# Finding the biaxial strain in the (110) plane at which ZnSe (zinc blende) reaches a given volume per atom

The volume per atom of ZnSe (zinc blende) depends on the biaxial strain in the (110) plane. We seek the setting that gives 22.889 Å³, within 0.030 Å³, using calculations with PBE in GPAW. The search is restricted to the settings at which runs can be performed, namely -2.25, -1.5, -0.75 and 0 %.

The first run, at -1.5 %, gives 23.095 Å³.

As the value found so far is too high and stretching a crystal usually gives it more volume, the search continues with -2.25 %. The result at this setting is 22.881 Å³.

The result is within the tolerance, so the target of 22.889 Å³ is met and no further runs are needed.

For reference, interpolation between the runs gives about -2.222 % as the setting for exactly 22.889 Å³.